# Adjusting biaxial strain in the (0001) plane to reach a chosen strain normal to the plane in InTe (P-6m2)

This search looks for the biaxial strain in the (0001) plane at which InTe (P-6m2) reaches a strain normal to the plane of 1.024 %, within 0.100 %. I ran the calculations with PET-OMat-S+D3(BJ) in UPET 0.3.1. My runs are restricted to a fixed set of settings, namely -1.5, -0.75, +0.75 and +1.5 %.

I started at +0.75 % and obtained −0.565 %. The value so far is too low. Since a crystal that is stretched in a plane usually gets thinner across it, I moved to −1.5 %, which gave 1.046 %. The result lies within the tolerance of the target, so no further runs are needed. Interpolating between the runs, exactly 1.024 % would be reached at about −1.469 %.